# Searching crystals with the fluorite structure for a target minimum direct gap

The target is a minimum direct gap of 7.63 eV, within 0.20 eV, and the candidates are 12 crystals with the fluorite structure. Calculations with PBE0@PBE in GPAW 26.7.0 are run for one candidate after another. The calculations start from structures that were relaxed earlier with PBEsol. The candidates are listed below together with their mean atomic mass, which does not need to be calculated.

```json
[
  {"candidate": "CdF2", "mean atomic mass (u)": 50.14},
  {"candidate": "CaCl2", "mean atomic mass (u)": 36.99},
  {"candidate": "HfO2", "mean atomic mass (u)": 70.16},
  {"candidate": "CaF2", "mean atomic mass (u)": 26.02},
  {"candidate": "SnF2", "mean atomic mass (u)": 52.24},
  {"candidate": "SrF2", "mean atomic mass (u)": 41.87},
  {"candidate": "ZrO2", "mean atomic mass (u)": 41.07},
  {"candidate": "HgF2", "mean atomic mass (u)": 79.53},
  {"candidate": "SrCl2", "mean atomic mass (u)": 52.84},
  {"candidate": "SrBr2", "mean atomic mass (u)": 82.48},
  {"candidate": "PbCl2", "mean atomic mass (u)": 92.70},
  {"candidate": "BaCl2", "mean atomic mass (u)": 69.41}
]
```

The choice of candidates is guided by earlier results for crystals with the fluorite structure: there, a higher mean atomic mass mostly comes with a smaller minimum direct gap. The first calculation is for CaF2. Its minimum direct gap comes out as 10.60 eV. Since the value is too high, a candidate with a higher mean atomic mass is chosen next. This is SrCl2, whose mean atomic mass is 52.84 u, and its result is 7.62 eV. This value matches 7.63 eV within the tolerance, so this crystal is the one that was looked for.